The formation energy of crystals of four elements: a screening

Among 12 crystals of four elements, we look for one that reaches a formation energy of -0.569 eV/atom, within 0.100 eV/atom, calculating each candidate with r2SCAN+rVV10 in the unnamed code.

The following table collects the volume per atom of the candidates, as earlier calculations give it.

```
candidate,structure,volume per atom (Å³)
YBiSeO2,Cmcm,17.733
Pb6Te3SeS2,Pmmm,30.715
GaCu2Ag4Sn,Amm2,16.088
Sr2ZrNbO6,P4/mmm,13.617
Y2TaNbO8,P1,11.763
Ba2TaRuO6,Fm-3m,13.197
Sc4InBN6,P3m1,13.299
CaZr2PbO6,Pmm2,14.235
KCSN,Pbcm,20.180
TiAlCuPt,F-43m,14.159
MgZnCd2O4,Amm2,14.401
ZrHfSi2O8,Pmmm,10.406
```

To choose among the candidates, the search uses what earlier results show for crystals of four elements, namely that a larger volume per atom mostly comes with a higher formation energy.

A first calculation for Ba2TaRuO6 yields -2.819 eV/atom. The result lies below the target. We therefore turn to KCSN, whose volume per atom of 20.180 Å³ is larger, and obtain -0.587 eV/atom. The crystal thus fulfils the condition, and the search ends after two runs.